Finding the pressure that gives AlAgO2 (P6_3/mmc) a chosen basal-plane lattice thermal conductivity at 300 K

At what pressure does the basal-plane lattice thermal conductivity at 300 K of AlAgO2 (P6_3/mmc) reach 46 W/(m K), to within 1 W/(m K)? We answer this with calculations using PET-OMat-S in UPET 0.3.1. Calculations are possible at 0, 2, 4 and 8 GPa, but not at any setting in between.

The first calculation is made at 0 GPa and gives 36 W/(m K).

At the extreme setting the value is too low. With no setting further out to try, the search has to continue on the opposite side, and 2 GPa is the next candidate. Its result is 41 W/(m K).

A linear estimate from the last two runs puts the target at about 4.0 GPa. The nearest setting we can use is 4 GPa, giving 45 W/(m K).

As this falls within the tolerance, we stop the search, having made three runs in total.